**Searching crystals that contain antimony for a given elastic constant C33**

Which of these 9 crystals that contain antimony has an elastic constant C33 of 124.2 GPa, within 7.0 GPa? We find out by calculating one candidate after another with LDA in VASP 6.6.1. The table lists the volume per atom of every candidate, taken from earlier calculations.

```json
[
  {"candidate": "Li2TaSbO6", "structure": "R3", "volume per atom (Å³)": 10.15},
  {"candidate": "GaB2SbAs2", "structure": "P3m1", "volume per atom (Å³)": 17.65},
  {"candidate": "BiSb", "structure": "R3m", "volume per atom (Å³)": 31.63},
  {"candidate": "In4Sb2AsP", "structure": "I-4", "volume per atom (Å³)": 29.66},
  {"candidate": "Al3Sb2As", "structure": "I-4m2", "volume per atom (Å³)": 26.59},
  {"candidate": "Al2GaSbAs2", "structure": "P3m1", "volume per atom (Å³)": 24.42},
  {"candidate": "AlGaSbAs", "structure": "R3m", "volume per atom (Å³)": 25.15},
  {"candidate": "Al6SbAs5", "structure": "P3m1", "volume per atom (Å³)": 23.48},
  {"candidate": "Al4Sb2AsP", "structure": "I-4", "volume per atom (Å³)": 24.73}
]
```

Among crystals that contain antimony, a larger volume per atom has mostly gone with a lower elastic constant C33 in earlier results, so the search uses that.

The first run, for Al6SbAs5, gives 139.5 GPa. Too high, so we go to a larger volume per atom: Al2GaSbAs2 (24.42 Å³), which gives 133.5 GPa. Above target. Next is AlGaSbAs, with a larger volume per atom of 25.15 Å³. Result: 127.5 GPa. This crystal meets the condition, and the search ends here.